**Reaching a target change in volume per atom in Ti8C5 (R-3m) through the pressure**

The question is at which pressure the change in volume per atom of Ti8C5 (R-3m) reaches −6.02 %, within 0.30 %. I answered it with PBE calculations in VASP. Runs are restricted to the following settings: 4, 8, 12 and 16 GPa.

A first calculation at 16 GPa returns −7.73 %.

The opening run was at the limit of the settings and gave too low a value. All other settings are therefore on the same side, and 12 GPa came next. It returned −6.07 %. With this result inside the tolerance, the search is complete after two runs.